Using the unnamed code with PBE, we calculate the Young's modulus of 15 crystals of 5 elements one at a time, until one reaches 96.97 GPa within 7.00 GPa. From earlier calculations, the mean nearest-neighbour distance of every candidate is already known:

```
candidate      structure  mean nearest-neighbour distance (Å)
ScAl2GaIn2N6          Cm                                1.985
Al3In3Bi3AsP2         Cm                                2.549
Mg2Zn3CdSe3S3       P31m                                2.463
Zn3Hg3TeSe3S2       P31m                                2.500
Al4In4SbAs3P4        R3m                                2.465
ScInSiGeO7            P1                                1.769
Al3In3SbAs3P2       P31m                                2.519
ZnBe3Te2SeS           Cm                                2.289
Ba4ZrTiSn2O12     I4/mmm                                2.221
Zr3Hf2NbC3N3        P31m                                2.266
Al3In3SbAs2P3       P31m                                2.527
Ba4ZrHf2PbO12     I4/mmm                                2.272
YSc2Al2InN6           P1                                1.993
Ba4Zr2SnPbO12     I4/mmm                                2.275
Zn2Cd2SiGeS8        C2/m                                2.397
```

Among crystals of 5 elements, a larger mean nearest-neighbour distance has mostly gone with a lower Young's modulus in earlier results, and the search uses this as a guide.

We start with YSc2Al2InN6, which gives 145.98 GPa. With the result too high, we turn to Ba4ZrTiSn2O12, which has a larger mean nearest-neighbour distance (2.221 Å). Result: 228.21 GPa. Against expectation, Ba4ZrTiSn2O12 took the value away from the target. Clearly more than mean nearest-neighbour distance matters here, and the search goes on. With the result too high, we turn to Al3In3Bi3AsP2, which has a larger mean nearest-neighbour distance (2.549 Å). Result: 60.26 GPa. A linear estimate based on the last two results gives a mean nearest-neighbour distance of about 2.477 Å. Of the remaining crystals, Al4In4SbAs3P4 is closest at 2.465 Å, and its result is 84.34 GPa. The linear estimate from the last two results is a mean nearest-neighbour distance of about 2.421 Å. Zn2Cd2SiGeS8, with 2.397 Å, is nearest among those left and gives 63.36 GPa. With Zn2Cd2SiGeS8, the value moved away from the target despite the rule of thumb. Since mean nearest-neighbour distance does not settle it alone, the search continues. With the result too low, we turn to ZnBe3Te2SeS, which has a smaller mean nearest-neighbour distance (2.289 Å). Result: 98.38 GPa. Here the search ends, since this is the crystal that was looked for.